**Matching a target minimum direct gap within a set of crystals that contain indium**

We have 17 crystals that contain indium and want the one with a minimum direct gap of 2.85 eV, allowing 0.20 eV. The minimum direct gap is calculated with r2SCAN in VASP 6.6.1 for one candidate at a time. We start from the formation energy of each candidate, which earlier calculations provide. The values are collected below.

| candidate | formation energy (eV/atom) |
|---|---|
| AlIn2AsP2 (I-4m2) | −0.47 |
| LiInSi2O6 (C2/c) | −2.69 |
| ScGa2In3N6 (C2/m) | −0.36 |
| AlGaIn2N4 (I-4) | −0.62 |
| Al4InSb5 (R3m) | −0.24 |
| AlGa2InAs4 (R3m) | −0.46 |
| GaInCdTe4 (P222) | −0.48 |
| AlGa4InP6 (P3m1) | −0.50 |
| AlInO3 (R-3c) | −2.53 |
| AlGaIn2N4 (Cmmm) | −0.20 |
| ScAl2InN4 (P4/mmm) | −1.03 |
| Al7InN8 (Cmmm) | −1.22 |
| Li2GaInS4 (I-42m) | −1.17 |
| ScInN2 (I-42d) | −0.99 |
| Ga2InAs3 (Imm2) | −0.42 |
| CsInCl2 (Cmcm) | −1.54 |
| AlInCdTe2S2 (C2) | −0.74 |

For crystals that contain indium, a higher formation energy mostly goes with a smaller minimum direct gap, according to earlier results. This helps us decide which candidate to try.

First we calculate ScGa2In3N6 and obtain 1.96 eV. We need a higher result, which points to a lower formation energy. ScInN2, with −0.99 eV/atom, gives 2.70 eV. That is close enough to the target of 2.85 eV, so the search ends with this crystal after two runs.